Runs with TPSS in VASP are used to pin down the strain along [110] under uniaxial stress at which the band gap of BaBrF (P4/nmm) equals 4.99 eV, to within 0.01 eV. The geometries used here come from an earlier relaxation with PBEsol. Only -2.4, -1.2, 0, +1.2 and +2.4 % are on offer as run settings.

At 0 % the calculation returns 4.95 eV.

The value is below the target. With only one point the direction is unknown, so we try +1.2 %, which gives 4.98 eV. That is near enough to 4.99 eV. Search finished after two runs.